Which biaxial strain in the (0001) plane brings the mean nearest-neighbour distance of YScAlN3 (P3m1) to 2.1949 Å, within 0.0020 Å? SevenNet-l3i5 calculations in SevenNet 0.13.0 give the answer. Calculations can be done at -3, -2, -1 and 0 % and at no other settings.

Starting at 0 % gives 2.2106 Å. Because stretching a crystal usually moves its atoms apart, a value that is too high points to −2 % as the next setting. It gives 2.1812 Å. From the last two runs, a straight line points to about −1.1 %. Running at the nearest setting, −1 %, gives 2.1957 Å. The target, 2.1949 Å, is reached within tolerance, so the search ends here after three runs.